This search asks which of 12 crystals that contain nitrogen has a density of states near the Fermi level of 0.45 states/eV per atom to within 0.01 states/eV per atom. Candidates are calculated one by one with HSE03, using the unnamed code. For guidance, the table below gives the known mean atomic mass of each candidate.

| candidate | structure | mean atomic mass (u) |
|---|---|---|
| InCu2N | R-3m | 63.98 |
| HfW2N | Cmmm | 140.04 |
| Zn2InN | R-3m | 64.90 |
| HfTi3CN3 | Pm-3m | 47.02 |
| HfTa3CN3 | Pm-3m | 96.92 |
| WN | WC type | 98.92 |
| HfMo2N | Cmmm | 96.10 |
| Zr3HfCN3 | Pm-3m | 63.27 |
| HfTi2N | Cmmm | 72.06 |
| InCd2N | R-3m | 88.41 |
| Mg2InN | R-3m | 44.36 |
| HfNb3CN3 | Pm-3m | 63.91 |

In earlier results for crystals that contain nitrogen, a higher mean atomic mass usually came with a higher density of states near the Fermi level. The search makes use of this.

We start with Zn2InN, which gives 0.24 states/eV per atom.

The result is below the target. Next is HfTa3CN3, with a higher mean atomic mass of 96.92 u, which gives 0.39 states/eV per atom.

Linear estimation from the last two results points to a mean atomic mass of about 109.73 u. Next is WN, closest at 98.92 u, giving 0.45 states/eV per atom.

This crystal is the one we were looking for.